Calculations with PET-OMat-S, performed in UPET, are used to find the strain along [001] under uniaxial stress that brings the density of Nb2CN (Pmmn) to 7.74 g/cm³ within 0.01 g/cm³. The settings accessible to the calculations are restricted to -2, -1, 0, +1 and +2 %.

The initial run is performed at 0 % and gives 7.77 g/cm³.

It is known that stretching a crystal usually lowers its density. With the value so far too high, +1 % was therefore calculated next, giving 7.74 g/cm³.

Since the deviation from 7.74 g/cm³ is within the tolerance, this setting was accepted and the search was terminated after two runs.